In this section, 12 crystals of space group R-3m were searched for one with a transverse speed of sound of 4.2 km/s to within 0.1 km/s. The runs were made one after another with PET-MAD-S 1.6 in UPET. The mean nearest-neighbour distance of each candidate was known from earlier calculations and is listed in the following table.

```
candidate  mean nearest-neighbour distance (Å)
Zn6AsP3                                  2.452
Ti5SiN8                                  1.948
YTaC2                                    2.322
TiNbSi2                                  2.533
Zr2Hf2CN3                                2.287
BaCdF4                                   2.379
Al2CS                                    2.200
NaLiCo2O4                                1.993
WMo                                      2.708
CuAuSn                                   2.616
Zn6Bi3As                                 2.619
Zr2Nb2CN3                                2.241
```

The selection was guided by earlier results for crystals of space group R-3m, in which the transverse speed of sound was mostly lower where the mean nearest-neighbour distance was larger. For BaCdF4, the first candidate, the transverse speed of sound was 1.5 km/s. The result fell short of the target, and a candidate with a smaller mean nearest-neighbour distance was chosen, Ti5SiN8 at 1.948 Å. This gave 4.9 km/s. By a linear estimate through the last two results, the target lay at a mean nearest-neighbour distance of about 2.037 Å. Of those not yet calculated, NaLiCo2O4, at 1.993 Å, came closest. It gave 4.3 km/s. The crystal examined last was accordingly the one being looked for.